# The biaxial strain in the (001) plane at which Sn (diamond) reaches a given strain normal to the plane

The question here is what biaxial strain in the (001) plane brings the strain normal to the plane of Sn (diamond) to -1.2 %, within 0.1 %. Runs with PET-OMAD-S in UPET are used to find it. The data set contains runs for -1, -0.5, +0.5 and +1 %, and for no other settings.

A first run is made at -1 %. It gives 1.1 %.

At this point the value is too high. The search continues on the side given by the fact that a crystal that is stretched in a plane usually gets thinner across it, which leads to +0.5 % and a result of -0.6 %.

A linear estimate from the last two runs gives about +1.03 %. The next run is therefore at +1 %, the nearest available setting, and the result is -1.2 %.

Since this falls within the tolerance, the search is complete.